### Pressure needed for a given lattice parameter a in InBN2 (R3m)

At what pressure is the lattice parameter a of InBN2 (R3m) equal to 3.015 Å, within 0.004 Å? PBEsol calculations in GPAW 26.7.0 give the answer. The search is limited to 0, 2.5, 5 and 10 GPa, as runs at other settings are not possible.

The search starts at 0 GPa, with a result of 3.044 Å. The current value is too high. It is known that pressure usually shortens the lattice parameters. This points to 5 GPa, and the run there gives 3.008 Å.

The target lies between the results at 0 GPa and 5 GPa. The next run, at 2.5 GPa between them, gives 3.026 Å. No setting meets the target. 2.5 GPa and 5 GPa are neighbours, and the target lies between their results, but neither is within the tolerance. The closest is 5 GPa, with 3.008 Å. A straight line between the two results reaches 3.015 Å at about 4.0 GPa.